### Finding the pressure that gives TaVO5 (P2/m) the wanted band gap

To find out at which pressure the band gap of TaVO5 (P2/m) equals 1.199 eV within 0.010 eV, a series of LDA runs was made in SIESTA. Keep in mind that results exist only at 0, 5, 10 and 15 GPa.

Starting at 0 GPa, we get 0.959 eV. At the end of the range, the first run gave a value that is too low. That leaves settings on one side only. Next is 10 GPa, which gives 1.132 eV. A straight line through the last two runs reaches the target at about 13.9 GPa. The nearest available setting is 15 GPa, which gives 1.200 eV. This lands within the tolerance around the target of 1.199 eV, so no further runs are needed.

To keep track, the runs above are listed again in the table, in the same order in which they were made.

```
pressure (GPa)  band gap (eV)
0                       0.959
10                      1.132
15                      1.200
```